Goal: the share of O replaced by S at which the refractive index at 589 nm of BeO (P4_2/mnm) reaches 1.771, within 0.040. Calculations use PBEsol in VASP 6.6.1. The available settings are 0, 25, 87.5 and 100 %. No others can be run.

At 25 %, the first calculation gives 2.040. Above target. With one point the trend is unknown, so 87.5 % is tried next. Result: 2.471. The change was in the wrong direction. A run at 0 %, on the other side, gives 1.751. The value is within the tolerance. The target was 1.771. Runs made: three runs. An interpolated estimate for exactly 1.771: about 1.7 %.